Using VASP with PBEsol, we determined which pressure brings the entropy at 298 K of BaS (rock salt) to 39.1 J/(K·mol of atoms), allowing a deviation of 0.1 J/(K·mol of atoms). Runs are available at 0, 0.5, 1 and 1.5 GPa and at no other settings.

Starting at 0 GPa, we obtain 39.5 J/(K·mol of atoms). Since the first run was made at an extreme setting and the value obtained was too high, the remaining settings all lie on one side. Of these, 1 GPa is the next, and it gives 38.8 J/(K·mol of atoms). A straight line through the last two runs reaches the target at about 0.57 GPa. The nearest available setting is 0.5 GPa, which gives 39.1 J/(K·mol of atoms). As this falls within the tolerance, the search stops, having taken three runs in total.